Which pressure gives ScGaIn2N4 (Cm) a lattice parameter b of 3.3927 Å, within 0.0030 Å, is determined here by calculations with PBEsol in VASP. Runs could be performed at 0, 2.5, 5 and 7.5 GPa and at no other settings.

The first run, at 2.5 GPa, gives 3.4098 Å. Here the value was too high, and pressure usually shortens the lattice parameters. The next setting chosen on that basis was 7.5 GPa, giving 3.3762 Å. By a linear estimate from the last two runs, the target lies at about 5.0 GPa. At 5 GPa, the nearest setting available, the value is 3.3924 Å. The result falls within the tolerance, which concluded the search.